This section seeks the biaxial strain in the (10-10) plane at which CdS (wurtzite) attains a density of 4.918 g/cm³, to within 0.006 g/cm³, using PBEsol as implemented in GPAW 26.7.0. Calculations are available only at -1, 0, +1 and +2 %, so the answer can be given only in terms of these settings.

Starting at 0 %, the first run returns 4.874 g/cm³.

The present value is too low. Given that stretching a crystal usually lowers its density, the appropriate step is towards -1 %, and the run at that setting returned 4.916 g/cm³. This falls within the tolerance around the target of 4.918 g/cm³, so the search closes after two runs.